At which biaxial strain in the (001) plane does the density of Mn2MoSnO7 (Cm) attain 4.879 g/cm³, within a tolerance of 0.010 g/cm³? This question is addressed by LDA calculations in VASP. The set of settings at which runs were possible comprises -2, -1, 0, +1 and +2 % and no others.

The search starts at -1 % and returns 4.988 g/cm³.

The current value is too high. As stretching a crystal usually lowers its density, the appropriate next setting is +1 %, for which the calculation returned 4.886 g/cm³. The value thus meets the target of 4.879 g/cm³ within the stated tolerance, and the search ends here after two runs.